Adjusting biaxial strain in the (0001) plane to reach a chosen density in AlFeBi2O6 (R3)

Goal: a density of 8.170 g/cm³ (tolerance 0.010 g/cm³) for AlFeBi2O6 (R3), by adjusting the biaxial strain in the (0001) plane. Method: PBE in VASP. My runs are restricted to a fixed set of settings, namely -0.75, 0, +0.75 and +1.5 %.

I started at 0 % and obtained 8.077 g/cm³.

The last value was too low. Because stretching a crystal usually lowers its density, I chose -0.75 % for the next run, and it gave 8.166 g/cm³. The result lies within the tolerance of the target, so no further runs are needed.